To find the crystal among 11 crystals of space group P-62m whose density of states near the Fermi level is 0.32 states/eV per atom, within 0.02 states/eV per atom, the candidates were calculated one by one with the unnamed plane-wave code at the r2SCAN level. For the structures, I used geometries that had been relaxed earlier with PBEsol.

The table below lists the known mean atomic mass of all the candidates.

| candidate | mean atomic mass (u) |
|---|---|
| TiReSi | 87.39 |
| ZrReSi | 101.84 |
| TaFeGe | 103.14 |
| ScCuSi | 45.53 |
| LaCdPd | 119.25 |
| Ni6Ge2P | 58.71 |
| Pd2Ge | 95.16 |
| HfMnGe | 102.02 |
| Mn2P | 46.95 |
| FeMoGe | 74.81 |
| NdCdPd | 121.02 |

Since earlier results for crystals of space group P-62m show that a higher mean atomic mass generally comes with a higher density of states near the Fermi level, this was used as a guide in the search.

I started with Pd2Ge, and its density of states near the Fermi level comes out as 0.21 states/eV per atom.

As this is too low, a crystal with a higher mean atomic mass was needed, so TaFeGe (mean atomic mass of 103.14 u) came next and gave 0.65 states/eV per atom.

A linear estimate from the last two results places the target near a mean atomic mass of 97.16 u. Among the candidates left, ZrReSi is closest at 101.84 u, and its result is 0.25 states/eV per atom.

The value is below the target, so the search moves to a candidate with a higher mean atomic mass. This is HfMnGe, whose mean atomic mass is 102.02 u, and it gives 0.33 states/eV per atom.

As this falls within the allowed deviation from 0.32 states/eV per atom, this crystal is the one that was sought, and the search stopped here.